Finding the strain along [0001] under uniaxial stress that gives GaAlAs2 (P3m1) the wanted volume per atom

We looked for the strain along [0001] under uniaxial stress at which the volume per atom of GaAlAs2 (P3m1) comes to 22.813 Å³, give or take 0.030 Å³. All runs were done with PET-OMAD-S in UPET 0.3.1. We only have calculations at 0, +1.2, +2.4 and +3.6 %, so those are the settings to choose from.

Starting at +1.2 %, we get 23.004 Å³.

The value so far is too high. Since stretching a crystal usually gives it more volume, the next setting to try is 0 %, which gives 22.829 Å³. That is within the tolerance, so the search stops here.